Selection among crystals of space group P-43m by density

A crystal with a density of 2.8 g/cm³ within 0.1 g/cm³ is sought among 13 crystals of space group P-43m. The calculations, performed one candidate at a time, employ PBE in SIESTA.

For every candidate, the mean atomic mass is available beforehand and is summarized in the table.

```
candidate  mean atomic mass (u)
In4Sb3N                  104.82
Al4SbP3                   40.33
TaCu3S4                   62.48
CdHg3S4                  105.30
Zr3SiC4                   43.73
Ga3AlAs4                  66.98
Cd3HgS4                   83.26
In4As3N                   87.26
Zn4Te3S                   84.55
K4SnTe4                   87.28
Y3GaN4                    49.06
In4AsP3                   78.39
NbCu3S4                   51.47
```

For crystals of space group P-43m, prior data suggest that the mean atomic mass and the density rise together: a higher mean atomic mass mostly coincides with a higher density. This relation is used to guide the search.

1. We begin with Cd3HgS4, for which the density comes out as 5.4 g/cm³.
2. The value lies above the target. The next candidate, Al4SbP3, has a lower mean atomic mass of 40.33 u and gives 2.9 g/cm³.

This identifies the crystal sought, and no further candidates need to be examined.